# On the biaxial strain in the (0001) plane needed for a given mean nearest-neighbour distance in NaN3 (R-3m)

At which biaxial strain in the (0001) plane does the mean nearest-neighbour distance of NaN3 (R-3m) reach 1.497 Å, within 0.001 Å? Calculations with r2SCAN in GPAW answer this. Runs could be performed at -1.6, -0.8, 0, +0.8 and +1.6 % and at no other settings.

To begin with, a run at 0 % gives 1.502 Å.

The value so far was too high. Since stretching a crystal usually moves its atoms apart, the next run moved to −1.6 %, which gave 1.497 Å.

The result falls within the tolerance, which concluded the search.